## A target effective hole mass among crystals of space group P-3m1

Search among 10 crystals of space group P-3m1 for an effective hole mass of 0.75 mₑ, within 0.02 mₑ. Each candidate is calculated separately with PBE, using GPAW. For each candidate, the minimum direct gap is already available from previous calculations:

```
candidate,minimum direct gap (eV)
Sr2CaO3,3.60
LaAl2BiO6,2.51
CaMg2Bi2,0.51
TiSiO4,3.28
Ba2SrSn3O9,0.81
CsInI2,2.55
Ba3Zr2SnO9,4.05
KAgBr2,2.31
CsAg3O2,1.48
AlInCu2S4,1.27
```

Among crystals of space group P-3m1, a larger minimum direct gap has mostly gone with a larger effective hole mass in earlier results. The search uses this as a guide.

For Sr2CaO3, the first candidate, the calculated effective hole mass is 0.87 mₑ. To lower the result, TiSiO4 is taken next, with a smaller minimum direct gap of 3.28 eV. It gives 1.18 mₑ. The result for TiSiO4 moved away from the target, against the rule of thumb. The minimum direct gap is therefore not all that counts. The search continues. Since the value exceeds the target, we move to a smaller minimum direct gap and take KAgBr2, whose minimum direct gap is 2.31 eV. The result is 1.17 mₑ. Too high. Next is a crystal with a smaller minimum direct gap, namely AlInCu2S4 (1.27 eV), which gives 0.77 mₑ. This is the crystal that was looked for. The search took four runs.